Target: an ionisation energy of 9.77 eV, give or take 0.20 eV. Candidates: 14 films that contain fluorine. Method: HSE06@PBE in GPAW 26.7.0, one crystal per run. Before these calculations, the structures had been relaxed with r2SCAN. Earlier calculations give the band gap for each candidate, as follows.

```
candidate,crystal structure,film,band gap (eV)
SrAgSF(100),P4/nmm,6.1 Å,1.625
NaMgF3(001),Pnma,8.0 Å,8.041
LiF(110),rock salt,4.3 Å,7.647
BaCdSbF(100),P4/nmm,4.6 Å,1.171
NaBiF4(11-20),R-3m,6.0 Å,5.187
CdF2(111),fluorite,12.5 Å,5.215
RbF(001),rock salt,8.6 Å,6.791
K2SiF6(110),Fm-3m,5.7 Å,8.901
AgHF2(11-20),R-3m,7.4 Å,3.949
MgF2(101),rutile,5.2 Å,8.312
Si2Ge2F(0001),–,"13 Å, H-capped, F at the surface",1.148
ZnF2(001),rutile,7.8 Å,5.980
RbAsF6(11-20),R-3,7.6 Å,8.231
K2NaAlF6(110),Fm-3m,5.7 Å,7.419
```

Earlier results on films that contain fluorine link the two properties. Where the band gap is larger, the ionisation energy is mostly higher as well, and this guides which candidate to try.

The first run, for K2NaAlF6(110), gives 9.14 eV.

Since that is too low, we pick a crystal with a larger band gap, namely MgF2(101) at 8.312 eV. It gives 10.27 eV.

On a straight line through the last two points, the target needs a band gap of roughly 7.917 eV. Nearest among those left: NaMgF3(001), at 8.041 eV. It gives 9.82 eV.

That fits, so the search stops with this crystal after three runs.